Among 13 crystals that contain nickel, the one with a Young's modulus of 93.84 GPa, within 6.00 GPa, was sought. The Young's modulus was calculated for one candidate at a time at the MACE-MPA-0 level with MACE.

Values of the volume per atom are available from earlier calculations for all candidates and are collected in the following table.

```
candidate    structure  volume per atom (Å³)
LiNi3Cu3Ge        Amm2                 11.70
La2CoNiTe6         R-3                 26.46
Ni4Re             I4/m                 11.69
Nb2NiIrSi2        R-3m                 16.40
AlNi3C           Pm-3m                 10.69
Ni2PdPt         P4/mmm                 13.32
MnNi5             Cmmm                 11.26
Ni4P3S5             R3                 14.60
ZrNi3Si3Ge          Pm                 14.27
Ni7Pd            Fm-3m                 11.56
TiNi3Si3Ge          Pm                 13.35
In2Ni           I4/mcm                 18.89
Mn2Ni3Pd3N2       P4mm                 12.38
```

The choice of the next candidate was based on earlier results for crystals that contain nickel, according to which a larger volume per atom is mostly accompanied by a lower Young's modulus.

The calculation for AlNi3C, chosen as the first candidate, yielded 179.80 GPa. The value being above the target, the next candidate was Nb2NiIrSi2, which has a larger volume per atom (16.40 Å³). It gave 111.85 GPa. A straight line through the last two results put the target at a volume per atom of about 17.91 Å³. Of the candidates left, In2Ni came nearest, at 18.89 Å³, and gave 90.13 GPa. This crystal is therefore the one that was sought, and the search was ended.